The question is at which pressure the minimum direct gap of SiGe2SnO8 (Imm2) reaches 2.027 eV, within 0.030 eV. We answer it with vdW-DF-C09 calculations in SIESTA 5.4.2. Before these calculations, all structures were relaxed with r2SCAN. For this question, only the settings 0, 4, 8 and 12 GPa are open to us in the runs.

We start at 0 GPa and obtain 1.655 eV. The first run used a setting at one end of the available range, and its result came out too low. Only settings on one side are left to try, so the next run uses 8 GPa. It gives 2.011 eV. With this, the target of 2.027 eV is met within the tolerance, and the search stops.